The aim was a mean nearest-neighbour distance of 2.1008 Å for Ti2BrN2F (single layer), with a tolerance of 0.0006 Å, reached by varying the biaxial strain in its plane. All runs were done in VASP at the PBEsol level. Runs were available for 0, +0.5, +1 and +1.5 %, and only for these.

Starting at 0 %, the calculation returned 2.0922 Å. The value so far was too low. Because stretching a crystal usually moves its atoms apart, the next run used +0.5 %, which gave 2.0965 Å. A linear estimate from the last two runs put the target at about +1.00 %. The run was made at +1 %, the closest setting available, and gave 2.1009 Å. This was within the tolerance, and the search ended after three runs.